## Finding the biaxial strain in the (0001) plane that gives SnS2 (CdI2 type) a chosen mean nearest-neighbour distance

Our target is a mean nearest-neighbour distance of 2.578 Å for SnS2 (CdI2 type), within 0.001 Å. We vary the biaxial strain in the (0001) plane and calculate each setting with r2SCAN+D3(BJ) in GPAW. Runs are available at -1, -0.5, 0, +0.5 and +1 % and at no other setting, so the answer must be one of these.

The first run, at 0 %, gives 2.568 Å. The value so far is too low. Since stretching a crystal usually moves its atoms apart, we move to +0.5 %, which gives 2.573 Å.

The last two runs, joined by a straight line, put the target at about +1.00 %. We take +1 % as the nearest setting and find 2.578 Å. This is within the tolerance, so the search stops here.